# The strain along [0001] under uniaxial stress at which CaBe2As2 (P-3m1) reaches a target maximum zone-centre phonon frequency without LO shift

The task is to set the strain along [0001] under uniaxial stress so that the maximum zone-centre phonon frequency without LO shift of CaBe2As2 (P-3m1) is 492.61 cm⁻¹, give or take 1.00 cm⁻¹. We use r2SCAN calculations in VASP. The runs are limited to -2, -1, 0, +1 and +2 %.

We begin with a run at 0 %. It gives 477.71 cm⁻¹. This is below the target. We cannot yet tell which way to move. A second run at -1 % gives 485.11 cm⁻¹. From the last two runs, a straight line puts the target near -2.0 %. We use -2 %, which is nearest. This gives 491.99 cm⁻¹. So the target of 492.61 cm⁻¹ is met within the tolerance. It took three runs.